Calculations at the SevenNet-l3i5+D3(BJ) level in SevenNet are used here to find at which biaxial strain in its plane the film height of GaTe (single layer) equals 4.937 Å, within 0.010 Å. The available settings are 0, +1.5, +3 and +6 %, and runs at settings in between are not possible.

The search begins at 0 %, which gives 5.011 Å. Starting from an end setting gave a result that is too high. The search therefore proceeds in the one direction left open, to +1.5 %, where the result is 4.938 Å. Being within the tolerance, this result concludes the search.